At which share of Sb replaced by As does the lattice parameter b of BaMg2Sb2 (P-3m1) reach 4.6857 Å, within 0.0100 Å? Runs with PBEsol in VASP 6.6.1 answer this. Runs are restricted to 0, 25, 50, 75 and 100 %, and the search is confined to these settings.

The first run, at 75 %, gives 4.5384 Å.
The value is too low. One run gives no direction, so the next run is at 25 %, giving 4.6886 Å.
This is within the tolerance. The search is complete after two runs.
An exact 4.6857 Å would lie at roughly 26.0 %, interpolating between the runs.